The question is at which strain along [001] under uniaxial stress the median optical transition energy of Ba2TaBiO6 (C2/m) reaches 7.010 eV, within 0.005 eV. Calculations with r2SCAN in VASP are used to answer it. Only the settings -0.75, 0, +0.75 and +1.5 % were available for the calculations.

A first calculation was made at 0 %. It gave 7.082 eV.

As the value is too high and the direction is not yet known, a second point was calculated at +1.5 %. The result was 7.009 eV. The result agrees with the target of 7.010 eV within the tolerance, so no further runs are needed. The search took two runs.